Finding a prescribed minimum direct gap within crystals of three elements

Using PBE in GPAW 26.7.0, we calculate the minimum direct gap of one candidate after another from 14 crystals of three elements until one comes within 0.20 eV of 5.07 eV. The crystal structures had been relaxed beforehand with another method, PBEsol. For each candidate we already know the mean atomic mass, as listed below.

<table>
<tr><th>candidate</th><th>structure</th><th>mean atomic mass (u)</th></tr>
<tr><td>Na3GaO3</td><td>C2/m</td><td>26.7</td></tr>
<tr><td>SnSeO4</td><td>Pnma</td><td>43.6</td></tr>
<tr><td>ZnCdF4</td><td>Cmmm</td><td>42.3</td></tr>
<tr><td>Si2N2O</td><td>Cmc2_1</td><td>20.0</td></tr>
<tr><td>Rb4HfSe4</td><td>P-43m</td><td>92.9</td></tr>
<tr><td>AlNO4</td><td>I-4</td><td>17.5</td></tr>
<tr><td>AgAsO2</td><td>C2</td><td>53.7</td></tr>
<tr><td>ScInO3</td><td>P6_3/mmc</td><td>41.6</td></tr>
<tr><td>Pb8Te7S</td><td>Pmmm</td><td>161.4</td></tr>
<tr><td>Al3InN4</td><td>Pmn2_1</td><td>31.5</td></tr>
<tr><td>YAl3O6</td><td>R3</td><td>26.6</td></tr>
<tr><td>CsPbI3</td><td>Pnma</td><td>144.2</td></tr>
<tr><td>SiCO4</td><td>P2_1</td><td>17.3</td></tr>
<tr><td>LuAlO3</td><td>I4/mcm</td><td>50.0</td></tr>
</table>

Earlier results for crystals of three elements show that those with a higher mean atomic mass mostly have a smaller minimum direct gap. This guides the choice of the next candidate.

We start with AlNO4. Its minimum direct gap is 6.59 eV. The result is above the target. We therefore move to a higher mean atomic mass and take AgAsO2 (53.7 u), which gives 2.57 eV. From the last two results, a straight line suggests a mean atomic mass of about 31.2 u. The remaining candidate closest to this is Al3InN4 (31.5 u), giving 2.10 eV. Here the rule of thumb fails, as Al3InN4 is further from the target. Since mean atomic mass is not all that counts, we proceed with the search. Since the value falls short of the target, the next candidate should have a lower mean atomic mass. This is Si2N2O, at 20.0 u, which yields 5.19 eV. The result fits the target, so this is the crystal in question. In all, four runs were made.